# Tuning the mean nearest-neighbour distance of Ni2SiGe (P2_1/m) by thickness of a film with (010) faces

We look for the thickness of a film with (010) faces that brings the mean nearest-neighbour distance of Ni2SiGe (P2_1/m) to 2.2929 Å, within 0.0020 Å, calculating each setting with PBE in SIESTA. Only the settings 3.4, 5.1, 6.8 and 8.5 Å are available, so the search is limited to these values.

At 6.8 Å, the first result is 2.2995 Å. That is too high. One run does not show which way to go, so a second run follows at 5.1 Å. It gives 2.2940 Å. That is within the tolerance, and the search ends after two runs.